### Finding a target minimum direct gap for BaSrHf2O6 (Cmmm) by varying the strain along [100] under uniaxial stress

We want to find the strain along [100] under uniaxial stress at which BaSrHf2O6 (Cmmm) has a minimum direct gap of 3.835 eV, allowing 0.004 eV either way. Each run is a calculation with PBE in CP2K 2026.2. Before these calculations, the crystal structures had been relaxed with a different method, PBEsol. Runs are available at -1.5, -0.75, 0, +0.75 and +1.5 % and at no other settings.

We start at 0 % and get 3.907 eV. The value is above the target, but a single run does not show the direction. A second run at −1.5 % gives 3.918 eV. Wrong way. The next run goes to the other side, at +1.5 %, and yields 3.836 eV. We are now close enough to the target of 3.835 eV, and the search is complete after three runs.